What biaxial strain in the (0001) plane gives Co (hcp) a volume per atom of 10.2 Å³, within 0.1 Å³? PBEsol calculations in SIESTA 5.4.2 provide the answer. Calculations are available only at -1.2, 0, +1.2 and +2.4 %.

The search starts at 0 %, which gives 10.4 Å³.

The value so far is too high. Since stretching a crystal usually gives it more volume, the next setting is -1.2 %, which gives 10.2 Å³. This meets the target of 10.2 Å³ within the tolerance after two runs.